Calculations with PBEsol, run in VASP, are used to find the biaxial strain in the (001) plane that gives Ni2SiGe (Pmc2_1) a mean nearest-neighbour distance of 2.303 Å within 0.001 Å. Calculations are possible at -1.2, 0, +1.2 and +2.4 % and at no other settings.

The search begins at +1.2 %, with a result of 2.296 Å.

The value obtained is too low. Physically, stretching a crystal usually moves its atoms apart. The search accordingly proceeds to +2.4 %, with a result of 2.303 Å.

This is within the tolerance, and the search ends here.